To find the biaxial strain in the (0001) plane at which Li8HfO6 (R-3) attains a mean nearest-neighbour distance of 1.980 Å, within 0.002 Å, we performed a series of MACE-MPA-0 calculations with MACE. Since runs are possible only at -0.8, 0, +0.8 and +1.6 %, the answer is restricted to these values.

An initial calculation at 0 % yields 1.958 Å.
It is known that stretching a crystal usually moves its atoms apart. As the current result was too low, this pointed to +1.6 % as the next setting, and the run there gave 1.981 Å.
This is close enough to the target of 1.980 Å to fall within the tolerance, which ended the search.
An interpolation between the calculated points places the exact value of 1.980 Å at approximately +1.530 %.